# Locating the biaxial strain in the (110) plane at which FePd3 (Cu3Au type) reached the desired volume per atom

In this section, the biaxial strain in the (110) plane was sought at which the volume per atom of FePd3 (Cu3Au type) reached 15.3 Å³ to within 0.1 Å³. The runs were made with MACE-MPA-0 in MACE. Only the settings 0, +0.8, +1.6 and +2.4 % were open to calculation.

The first run, at 0 %, gave 14.8 Å³.

The value obtained so far was too low. Since stretching a crystal usually gives it more volume, the next run used +0.8 %, which gave 15.0 Å³.

Since the last step had moved toward the target without reaching it, the search went on to +2.4 %. This gave 15.3 Å³.

The result was therefore close enough to the target of 15.3 Å³, and no further runs were made.